The task is to find the biaxial strain in the (001) plane at which the band gap of GeSnN2 (Ima2) reaches 1.359 eV, within 0.008 eV, using GLLB-SC calculations in GPAW 26.7.0. Relaxation of the crystal structures had been done beforehand with r2SCAN. Only the settings -2.25, -1.5, -0.75 and 0 % were available for the runs.

The search begins at 0 %, with a result of 1.420 eV. Starting at the edge of the range produced a result that was too high. The search therefore continues on the one remaining side with -1.5 %, for which the calculation gives 1.306 eV. A straight line through the last two runs reaches the target at about -0.80 %. The nearest available setting is -0.75 %, which gives 1.363 eV. That result lies close enough to 1.359 eV, so no further run is needed.

In the table below, the runs described so far are listed in the order in which they were carried out.

| strain (%) | band gap (eV) |
|---|---|
| 0 | 1.420 |
| -1.5 | 1.306 |
| -0.75 | 1.363 |